# Finding the share of Si replaced by Sn that gives SiO2 (rutile) a chosen band gap

For SiO2 (rutile), we look for the share of Si replaced by Sn that gives a band gap of 1.895 eV, accepting a deviation of 0.200 eV. The runs are done with CP2K at the PBEsol level. No settings other than 0, 25, 50, 75 and 100 % can be used for a run.

The first run, at 25 %, gives 3.093 eV. The value is above the target. A single run does not show the direction, so we try 75 % next and obtain 0.802 eV. A straight line through the last two runs reaches the target at about 51 %. The nearest available setting is 50 %, which gives 1.841 eV. This lies within the tolerance around the target of 1.895 eV, so the search ends after three runs.